Objective: find the biaxial strain in the (0001) plane at which the mean nearest-neighbour distance of Cd2Hg2Te3Se (R3m) reaches 2.7695 Å within 0.0010 Å. Each run is an r2SCAN calculation in the unnamed plane-wave code. Runs are available only at the following settings: -0.75, 0, +0.75 and +1.5 %.

The first run is made at 0 % and gives 2.7722 Å. Because stretching a crystal usually moves its atoms apart, and the value obtained so far is too high, the search moves to -0.75 %. This run gives 2.7648 Å. Between -0.75 % and 0 %, two neighbouring settings, the computed value passes through the target of 2.7695 Å. Neither run lies within the tolerance, however. The nearest value, 2.7722 Å, belongs to 0 %. A linear fit through both results reaches the target at about -0.27 %.